The search covers 8 crystals of space group I4mm and seeks a Young's modulus of 73 GPa, within 6 GPa. The Young's modulus of each candidate is calculated separately with PET-OMat-S in UPET 0.3.1. The volume per atom of the candidates, as obtained in earlier calculations, is summarised in the following table.

```
candidate    volume per atom (Å³)
Fe2Co3Ni2                  11.080
VW2Si3Ge3                  14.295
Ni6SiS2                    12.168
BaNi2AsP                   19.465
Ce2GaSb4As                 25.011
CoNiPd                     12.431
Cu2AgAuSn2                 18.732
CsRbTi4P2C2                24.425
```

Within crystals of space group I4mm, earlier results link a larger volume per atom to a smaller value of Young's modulus in most cases. The candidates are chosen accordingly.

The calculation for VW2Si3Ge3, taken first, yields 320 GPa.

Because the result is too high, Ce2GaSb4As is calculated next. Its volume per atom of 25.011 Å³ is larger, and it yields 57 GPa.

From a linear estimate, the target corresponds to a volume per atom of about 24.359 Å³. The search continues with CsRbTi4P2C2, whose volume per atom of 24.425 Å³ is nearest, and obtains 38 GPa.

Against the rule of thumb, the result for CsRbTi4P2C2 lies further from the target. The volume per atom alone does not determine the outcome, so the search proceeds. To raise the value, the next candidate is BaNi2AsP, with a smaller volume per atom of 19.465 Å³. Its result is 76 GPa.

This is the crystal that was looked for, and the search ends.